Which of 9 films with (001) faces has an electron affinity of 1.48 eV, within 0.10 eV? Candidates are calculated one after another with LDA in PySCF 2.15.1. The calculations were based on structures previously relaxed with PBEsol.

The table below lists the band gap of every candidate, as obtained in earlier calculations.

| candidate | crystal structure | film | band gap (eV) |
|---|---|---|---|
| SnSe(001) | rock salt | 8.9 Å | 0.174 |
| KCl(001) | – | 12 Å, K at the surface | 4.861 |
| KTlCl2(001) | – | 12 Å, Tl at the surface | 2.908 |
| RuP4(001) | P-1 | 18.6 Å | 0.374 |
| PbSe(001) | rock salt | 15.3 Å | 0.553 |
| EuPb2S3(001) | – | 9 Å, Pb at the surface | 0.305 |
| CsCl(001) | rock salt | 13.8 Å | 4.482 |
| PbTe(001) | rock salt | 9.7 Å | 0.759 |
| LiCl(001) | rock salt | 15.4 Å | 5.902 |

Earlier results for films with (001) faces show that those with a larger band gap mostly have a smaller electron affinity. This is used to guide the choice of candidates. An electron affinity of 4.07 eV is obtained for PbTe(001), the first candidate. The result is too high. KCl(001), whose band gap is larger at 4.861 eV, follows and gives 1.59 eV. Too high. A larger band gap is chosen next, that of LiCl(001) (5.902 eV), which yields 1.56 eV. This matches 1.48 eV within the tolerance, so the search is concluded with this crystal.